**Setting the band gap of GaBiO3 (C2/m) by means of strain along [001] under uniaxial stress**

Runs with PBE in VASP 6.6.1 are used to find the strain along [001] under uniaxial stress at which GaBiO3 (C2/m) reaches a band gap of 1.727 eV. A deviation of up to 0.008 eV is accepted. Calculations are available only at -0.8, 0, +0.8 and +1.6 %.

Run 1 is at 0 % and gives 1.689 eV. This is below the target. A second point is needed to see the trend. At −0.8 % the value is 1.654 eV. A linear estimate from the last two runs puts the target near +0.87 %. The closest setting that can be used is +0.8 %. The run there gives 1.728 eV. The target of 1.727 eV is reached within the tolerance. The search ends after three runs.

All runs are collected in the following table. They appear in the order in which they were carried out.

| strain (%) | band gap (eV) |
|---|---|
| 0 | 1.689 |
| −0.8 | 1.654 |
| 0.8 | 1.728 |